### Finding the pressure that gives SrTiO3 (P4mm) a chosen maximum zone-centre phonon frequency without LO shift

The question is which pressure brings the maximum zone-centre phonon frequency without LO shift of SrTiO3 (P4mm) to 546.67 cm⁻¹, within 0.90 cm⁻¹. Calculations with PBEsol in VASP answer it. The set of possible settings is limited to 0, 1.5, 3 and 6 GPa.

At 6 GPa, the first result is 570.71 cm⁻¹.

The first setting lay at the edge of the range. The resulting value was too high. The search could only continue in one direction. It continued with 3 GPa. The value there is 553.76 cm⁻¹.

A straight line through the last two results points to roughly 1.7 GPa. The next run uses 1.5 GPa, the nearest setting. It yields 546.25 cm⁻¹.

The result lies within the tolerance. No further runs are needed.